Ir (fcc): dependence of the longitudinal speed of sound on share of Ir replaced by Ru

Target: a longitudinal speed of sound of 5.916 km/s (tolerance 0.070 km/s) for Ir (fcc), adjusted through the share of Ir replaced by Ru. Method: PBEsol, VASP 6.6.1. Calculations are available only at 0, 25, 50, 75 and 100 %.

Starting at 100 %, the calculation gives 7.015 km/s.
A value that is too high at the very end of the range leaves only the settings on one side to be tried, and the search accordingly moved to 50 %, where the result was 6.293 km/s.
A linear estimate based on the last two runs gives about 24 %. Of the available settings, 25 % is closest. It yields 5.952 km/s.
The deviation from the target of 5.916 km/s is within the tolerance, and the search ends after three runs.